Consider 10 crystals that contain aluminium. Using HSE06@PBE in GPAW 26.7.0, we calculate the band gap candidate by candidate until one reaches 1.25 eV within 0.20 eV. The calculations were done on structures relaxed beforehand with a separate method, PBE. Each candidate is listed below together with its mean atomic mass, which is known beforehand.

\begin{tabular}{lrr}
\hline
candidate & structure & mean atomic mass (u) \\
\hline
Al2InSbAs2 & Imm2 & 73.40 \\
AlGa4Sb3P2 & Cm & 73.31 \\
Al2Ga2As3P & Cm & 56.14 \\
AlGaO3 & P6\_3/mmc & 28.94 \\
RbKAl2Ge2O8 & P3 & 32.27 \\
Al3PN2 & Cmc2\_1 & 23.32 \\
Al3In2As5 & C2 & 68.52 \\
Al4GaInN6 & R3 & 31.38 \\
Y3Al3Ga2N8 & P3m1 & 37.45 \\
LiAlO2 & P6\_3/mmc & 16.48 \\
\hline
\end{tabular}

For crystals that contain aluminium, earlier results indicate that mean atomic mass and band gap mostly run against each other. A higher mean atomic mass tends to mean a smaller value of band gap, and we let this steer the search.

1. We start with RbKAl2Ge2O8, for which the calculation gives 5.49 eV.
2. We are above the target and therefore move to a higher mean atomic mass. For Al2InSbAs2, at 73.40 u, we find 0.91 eV.
3. A linear estimate from the last two points places the target at a mean atomic mass of roughly 70.35 u. We therefore take Al3In2As5 (68.52 u), the nearest of those left, and obtain 1.48 eV.
4. Joining the last two results by a straight line, we expect the target near a mean atomic mass of 70.49 u. The closest remaining candidate is AlGa4Sb3P2, at 73.31 u, which yields 1.01 eV.

Having completed four runs, we can state the outcome of the exercise. The rule of the search, read against the results obtained, requires a mean atomic mass between 68.52 u and 73.31 u if the crystal is to reach 1.25 eV. Since none of the remaining candidates has a mean atomic mass in that range, the search stops here without a match, the nearest result being 1.48 eV for Al3In2As5.